### Tuning the mean nearest-neighbour distance of Hg2SeS (P3m1) through the biaxial strain in the (0001) plane

The goal is to find the biaxial strain in the (0001) plane at which the mean nearest-neighbour distance of Hg2SeS (P3m1) comes to 2.629 Å, give or take 0.001 Å. The tool for this is PET-OMat-S, run in UPET 0.3.1. Runs were possible at a fixed set of values, namely -2.25, -1.5, -0.75 and 0 %.

At −1.5 %, the first calculation yields 2.613 Å. The result is too low. Basic physics says that stretching a crystal usually moves its atoms apart. This makes −0.75 % the sensible next setting. It returns 2.621 Å. Following a straight line through the last two points leads to about 0.00 %. The nearest setting on offer is 0 %, and it yields 2.629 Å. That is within the tolerance, so the search ends here.